Setting the thickness of a film with (110) faces to reach a chosen band gap in CdO (zinc blende)

At which thickness of a film with (110) faces does the band gap of CdO (zinc blende) come to 0.622 eV? We accept results within 0.020 eV. The calculations use PBEsol in CP2K 2026.2. Only the following settings are possible for the runs: 5.4, 7.2, 9 and 10.8 Å.

At 5.4 Å, the first run gives 0.784 eV. The search started at one end of the range, and the result was too high. That leaves only the settings on one side. I chose 7.2 Å for the next run. The result was 0.615 eV. So the target of 0.622 eV is met within the tolerance. It took two runs.